The aim is to find, among 14 crystals of the Cu3Au type, one with a minimum optical phonon frequency of 165.33 cm⁻¹, within 6.00 cm⁻¹. Candidates are calculated one by one with PBE in the unnamed plane-wave code.

The mean nearest-neighbour distance of every candidate is known from earlier calculations:

| candidate | mean nearest-neighbour distance (Å) |
|---|---|
| La3Tl | 3.59 |
| Zn3Mo | 2.73 |
| TiZn3 | 2.77 |
| InCd3 | 3.24 |
| La3Pb | 3.60 |
| TaRh3 | 2.75 |
| MnPt3 | 2.78 |
| TaCo3 | 2.57 |
| TaIr3 | 2.77 |
| Li3In | 3.00 |
| MnZn3 | 2.69 |
| La3In | 3.59 |
| LiAl3 | 2.85 |
| InPt3 | 2.86 |

Within crystals of the Cu3Au type, earlier results indicate that the minimum optical phonon frequency is mostly lower where the mean nearest-neighbour distance is larger. This guides which candidate comes next.

The search starts with TaIr3, which gives 121.46 cm⁻¹. This is too low, so the next candidate has a smaller mean nearest-neighbour distance: TaCo3, at 2.57 Å. It gives 165.85 cm⁻¹. This is the crystal the search was looking for.